# Crystals of space group I4_1md: search by formation energy

Among 10 crystals of space group I4_1md, we look for a formation energy of -2.7984 eV/atom, within 0.1000 eV/atom. One candidate at a time, r2SCAN calculations in VASP 6.6.1 give the formation energy. For each candidate we already know the mean atomic mass, as listed below.

| candidate | mean atomic mass (u) |
|---|---|
| IrWO4 | 73.3 |
| TaAlSe4 | 87.3 |
| VSiO4 | 23.8 |
| LuAgSeS | 98.5 |
| TaCrO4 | 49.5 |
| MoPbO4 | 61.2 |
| BaSrS3 | 64.2 |
| HfTiO4 | 48.4 |
| TaAlS4 | 56.0 |
| ScTaO4 | 48.3 |

We choose candidates using a trend from earlier results for crystals of space group I4_1md: where the mean atomic mass is higher, the formation energy is mostly higher.

First comes HfTiO4, with a result of -3.6073 eV/atom. The result is too low. Next comes BaSrS3, whose mean atomic mass is higher at 64.2 u, and it yields -1.8808 eV/atom. From the last two points, a straight line gave about 55.8 u for the mean atomic mass at the target. TaAlS4, with 56.0 u, was nearest among those left and gave -1.0077 eV/atom. The result for TaAlS4 runs against the rule of thumb, so other factors besides the mean atomic mass play a part. Since the value is too high, we try TaCrO4, which has a lower mean atomic mass (49.5 u). It gives -2.8436 eV/atom. So this crystal is the one we look for, found after four runs.